# The pressure at which Si3GeSnC3 (P3m1) reaches the target volume per atom

For Si3GeSnC3 (P3m1), the volume per atom is to be brought to 13.988 Å³, within 0.020 Å³, by varying the pressure. Calculations with rev-vdW-DF2 in VASP supply the values. The accessible settings are limited to 0, 1, 2, 3 and 4 GPa.

At 0 GPa, the starting point, the result is 14.235 Å³. It is established that pressure lowers the volume per atom. With the value so far too high, the search continues at 1 GPa. The result is 14.107 Å³. A linear estimate from the last two results puts the target near 1.9 GPa. The closest setting available, 2 GPa, gives 13.986 Å³. The target was 13.988 Å³. This result is within the tolerance, so no further run is needed.